## Determination of the share of Ba replaced by Sr giving a set Young's modulus for BaS (rock salt)

Task: find the share of Ba replaced by Sr at which BaS (rock salt) has a Young's modulus of 84.7 GPa (tolerance 1.0 GPa). Method: PBEsol, in VASP. Restriction: the setting is limited to 0, 25, 75 and 100 %.

The first run is at 0 % and gives 65.8 GPa. The starting setting was at one end of the range, and it fell short. Hence only settings on the opposite side are left, and 75 % is tried next, giving 78.8 GPa. Continuing in the same direction, to 100 %: 85.3 GPa. This is close enough to the target, and the search ends here after three runs.